### SiGe2Sn (P3m1): finding the right biaxial strain in the (0001) plane for a target volume per atom

Take SiGe2Sn (P3m1). Which biaxial strain in the (0001) plane gives it a volume per atom of 25.5 Å³, to within 0.1 Å³? We'll find out by running PET-MAD-S 1.6 in UPET. We can't pick any setting we like. We can run at -2, -1, 0, +1 and +2 %, and only there.

First run: 0 %. Result: 25.1 Å³. So far the value is too low. We know that stretching a crystal usually gives it more volume. So the next setting is +1 %. It gives 25.5 Å³. That is close enough to 25.5 Å³. The search is done after two runs.